**Searching films with (101) faces for a target ionisation energy**

Candidates: 12 films with (101) faces. Wanted: an ionisation energy of 5.8 eV, tolerance 0.1 eV. The ionisation energy is computed candidate by candidate with PBEsol in GPAW 26.7.0.

Table of band gaps, one per candidate, from earlier calculations:

```
candidate,crystal structure,film,band gap (eV)
Si2Sn(101),I4_1/amd,"4.0 Å, H-capped",1.2
Pt3S2O(101),–,"9 Å, O at the surface",0.3
InTlTe2(101),I4/mcm,8.1 Å,0.8
BaZn2P2(101),I4/mmm,3.8 Å,0.7
HfO2(101),P4_2/nmc,8.8 Å,4.1
TiO2(101),I4_1/amd,10.5 Å,2.5
TeO2(101),P4_12_12,4.1 Å,2.1
BaZn2AsP(101),–,"8 Å, P at the surface",0.7
YVO4(101),I4_1/a,4.6 Å,3.4
NaGaTe2(101),I4/mcm,7.8 Å,1.1
Ba3Zn6As4P2(101),–,"12 Å, P at the surface",0.4
LaBiTeO2(101),–,"8 Å, La at the surface",1.2
```

Guide for this search: among films with (101) faces, those with a larger band gap mostly have a higher ionisation energy. This comes from earlier results.

Candidate 1 is Si2Sn(101). The calculated ionisation energy is 4.7 eV. The result is below the target. TeO2(101) has a larger band gap (2.1 eV) and is tried next. It gives 5.8 eV. This is the crystal that was looked for. The search ends here.